We look for a crystal among 12 crystals with the rock-salt structure with a longitudinal speed of sound of 3.43 km/s. A result within 0.20 km/s counts. Each candidate is calculated on its own with MACE-MPA-0 in MACE.

The table below gives the known mean atomic mass of every candidate.

```
candidate  mean atomic mass (u)
TaSi                        105
TiN                          31
GeSe                         76
NaBr                         51
YAs                          82
TiP                          39
PdS                          69
NiS                          45
BaTe                        132
ZrC                          52
CdTe                        120
CrN                          33
```

For crystals with the rock-salt structure, earlier results show that the mean atomic mass and the longitudinal speed of sound mostly move in opposite ways. So a higher mean atomic mass points to a lower longitudinal speed of sound. I chose candidates with this in mind. The first candidate is NiS. Its longitudinal speed of sound comes out as 6.06 km/s. This is too high. So we pick a crystal with a higher mean atomic mass: YAs, with 82 u. It gives 5.12 km/s. The value is too high, so the next crystal needs a higher mean atomic mass. We try TaSi (105 u) and get 4.86 km/s. The result is above the target. The next candidate should have a higher mean atomic mass. We choose BaTe, at 132 u. It gives 3.36 km/s. This result is within the tolerance, so the search is over. This is the crystal we wanted.